## Number of layers needed for ZrS2 (CdI2 type) to reach a target band gap

The task was to find the number of layers at which the band gap of ZrS2 (CdI2 type) reached 0.96 eV, within 0.01 eV. This was determined with PBE calculations in VASP. Structural relaxation had been done separately, with PBE+D3(BJ). Runs were restricted to 1, 2, 3 and 5 layers.

Run one was done at 2 layers and gave 1.00 eV. Too high. A further run at 3 layers was made to establish the direction and returned 0.96 eV. The target of 0.96 eV was met at 3 layers, with 0.96 eV, after two runs.